# Selecting from films that contain phosphorus by their band gaps

Among 12 films that contain phosphorus, we look for one whose band gap comes to 1.22 eV, allowing 0.05 eV. The band gap is obtained with WC in SIESTA 5.4.2, candidate by candidate.

Each candidate has a mean nearest-neighbour distance known from earlier calculations. These values appear in the following table.

```
candidate         crystal structure                    film  mean nearest-neighbour distance (Å)
GaIn2P3(100)                  I-4m2                   6.1 Å                                 2.47
Li2ZnCdP2(11-20)                R3m                   6.3 Å                                 2.47
ZrCuSiP(100)                 P4/nmm                   5.3 Å                                 2.45
InBP2(11-20)                    R3m                   3.7 Å                                 2.06
In5Bi3P2(100)                     –  12 Å, P at the surface                                 2.83
In2PN(11-20)                   P3m1                   3.9 Å                                 2.18
Al3As2P(010)                   Imm2                   6.0 Å                                 2.41
Cs4PF(100)                   Pmn2_1                   8.5 Å                                 2.90
LiZnP(110)             half-Heusler                  14.2 Å                                 2.44
NiSi2P3(100)                   Imm2                   3.5 Å                                 2.24
GaInAsP(11-20)                  R3m                   8.1 Å                                 2.45
ZrMoP2(010)                    Imm2                   6.8 Å                                 2.50
```

In the search that follows, one guide is the trend seen earlier for films that contain phosphorus: where the mean nearest-neighbour distance is larger, the band gap is mostly smaller.

A first calculation, for ZrMoP2(010), yields a band gap of 0.00 eV. The result lies below the target. The next candidate therefore has a smaller mean nearest-neighbour distance, namely InBP2(11-20) at 2.06 Å, and gives 1.25 eV. With this result inside the tolerance, the search among the crystals stops here.